**Finding the biaxial strain in the (001) plane that gives ZnS (zinc blende) a chosen band gap**

Let's find the biaxial strain in the (001) plane at which the band gap of ZnS (zinc blende) hits 1.923 eV, within 0.010 eV. We use VASP 6.6.1 with PBEsol for each run. The list of possible settings is short: 0, +0.8, +1.6 and +2.4 %. Nothing outside that list can be run.

First we try 0 %. The result is 2.087 eV. Since the first run sat at one end of the range and its value was already too high, there is only one direction left to go. So we move to +1.6 %, which gives 1.953 eV.

The direction was right, the step was too small. So we continue to +2.4 % and get 1.891 eV. No setting hits the target here. The neighbours +1.6 % and +2.4 % bracket 1.923 eV, yet both miss by more than the tolerance. The nearest result comes from +1.6 %, at 1.953 eV, and a straight line between the two puts the crossing near +1.99 %.